### Selecting from crystals of four elements by effective electron mass

Of 10 crystals of four elements, which reaches an effective electron mass of 0.261 mₑ (tolerance 0.030 mₑ)? Each candidate is calculated in turn with r2SCAN in GPAW. All structures had been relaxed with PBEsol prior to the calculations. Earlier calculations give the following minimum direct gap for the candidates.

\begin{tabular}{lr}
\hline
candidate & minimum direct gap (eV) \\
\hline
YGa4BN6 (P3m1) & 2.16 \\
ScIn3Cu4O8 (P2/m) & 1.03 \\
AlGaPN (Pmc2\_1) & 0.67 \\
CsGeI2Br (Cm) & 0.81 \\
KNa2BiF6 (Fm-3m) & 4.23 \\
Li2NbBiO6 (R3) & 2.11 \\
Al2GaInO6 (P-3m1) & 3.47 \\
Y2GaBN4 (Pm) & 2.27 \\
Li2BiSbO6 (R3) & 1.68 \\
GaIn2BN4 (Pm) & 1.08 \\
\hline
\end{tabular}

Guide for the search: in crystals of four elements, earlier results pair a larger minimum direct gap mostly with a larger effective electron mass.

The first candidate, ScIn3Cu4O8, gives 0.535 mₑ. The result is too high. The next candidate is AlGaPN, with a smaller minimum direct gap of 0.67 eV. It gives 0.270 mₑ. This crystal is the one sought. Search complete.